**Mean nearest-neighbour distance of SnSiO4 (I4_1/amd) as a function of thickness of a film with (110) faces**

We look for the thickness of a film with (110) faces at which SnSiO4 (I4_1/amd) has a mean nearest-neighbour distance of 1.7490 Å. A deviation of up to 0.0008 Å is accepted. Each run is a PBE calculation with Quantum ESPRESSO 7.5. Runs are only possible at 4.6, 7, 9.3 and 11.6 Å.

The search begins at 11.6 Å, with a result of 1.7331 Å. Run one sat at the edge of the available settings. The value it gave was too low. So the search can only move one way from here. Next up is 7 Å, which gives 1.7411 Å.

We moved in the right direction but fell short. So we go on to 4.6 Å. The result is 1.7486 Å. This value is close enough to the target of 1.7490 Å. The search took three runs.